**Finding the share of Ag replaced by Na that gives AgCl (rock salt) a chosen bulk modulus**

At which share of Ag replaced by Na does AgCl (rock salt) reach a bulk modulus of 40 GPa, within 2 GPa? We answer this with PBEsol calculations in Quantum ESPRESSO. Any run has to use one of 0, 25, 50 and 100 %.

At 0 %, the first result is 57 GPa. Since the opening run used a limiting setting and its value was too high, only one side is left to try. Running 50 % next gives 41 GPa. Target reached: 50 % gives 41 GPa, using two runs in total.